This section determines the thickness of a film with (001) faces at which the mean nearest-neighbour distance of MoSi2 (I4/mmm) reaches 2.5102 Å, within 0.0030 Å. The answer is obtained from PET-OMat-S calculations in UPET 0.3.1. The available runs are restricted to the settings 3.9, 7.8, 11.7 and 15.6 Å.

Starting at 15.6 Å, the calculation returns 2.5696 Å. Because the initial run was made at the extreme setting and its value was too high, the search could continue in one direction only. At 7.8 Å the value is 2.5399 Å. The last step moved in the right direction but not far enough. The next run, at 3.9 Å, goes further and gives 2.5106 Å. This meets the target within the tolerance, and the search is concluded.